We look for the pressure at which RbI (rock salt) has a lattice parameter a of 6.77 Å, within 0.03 Å, and run PBEsol calculations in Quantum ESPRESSO to find it. Runs exist only at the following settings: 0, 1.5, 3 and 4.5 GPa.

At 0 GPa, the first calculation yields 7.29 Å. The current value is too high, and pressure usually shortens the lattice parameters. The search therefore continues with 1.5 GPa, where it finds 7.04 Å. A linear estimate from the last two runs puts the target near 3.1 GPa. We run at 3 GPa, the closest setting available, and obtain 6.88 Å. A straight line through the last two runs reaches the target at about 4.0 GPa. The nearest available setting is 4.5 GPa, which gives 6.76 Å. The result is close enough to the target, and no further run is needed.